Here we search for one setting. What pressure brings the change in volume per atom of GaInS2 (P-6m2) to -5.258 %? We accept any result within 0.200 %. The runs use the unnamed code with PBE+D3(BJ). Runs are possible at 0.5, 1, 1.5 and 2 GPa, and at no other setting.

We begin with a run at 1.5 GPa. It returns -4.199 %. That is too high. One run does not tell us which way to go. So we make a second run, at 0.5 GPa. It gives -1.611 %.

Draw a straight line through the last two runs. It reaches the target at about 1.91 GPa. The nearest available setting is 2 GPa. It gives -5.295 %. This is within the tolerance, and the search ends. In total we made three runs.